In2SeS (P-6m2): the share of In replaced by Ga is sought at which the volume per atom equals 28.0 Å³ within 0.2 Å³. Runs use PBE+D3(BJ) in VASP. Runs are available only at 0, 25, 50, 75 and 100 %.

Starting at 100 %, the calculation gives 23.0 Å³. The first run used the setting at one end of the range, and its value came out too low. That leaves only the settings on one side, so 75 % is tried next. It gives 24.1 Å³. Not far enough yet. Continuing in the same direction to 50 %: 25.3 Å³. The value moved toward the target without reaching it, so the next run goes further, to 0 %. It gives 27.9 Å³. The target was 28.0 Å³. This result is within tolerance, and the search stops here.